Choice of biaxial strain in the (010) plane for a required volume per atom in Nb2CN (Imm2)

This memo tracks a search on Nb2CN (Imm2). The biaxial strain in the (010) plane is varied until the volume per atom is 11.1 Å³ within 0.1 Å³. All runs use PBE in CP2K. Results can be obtained only for -1.5, 0, +1.5 and +3 %.

The first run is at +1.5 %. It gives 11.6 Å³. It is known that stretching a crystal usually gives it more volume. The value is too high, so -1.5 % is the next setting. It gives 11.1 Å³. This is within the tolerance. The search ends after two runs.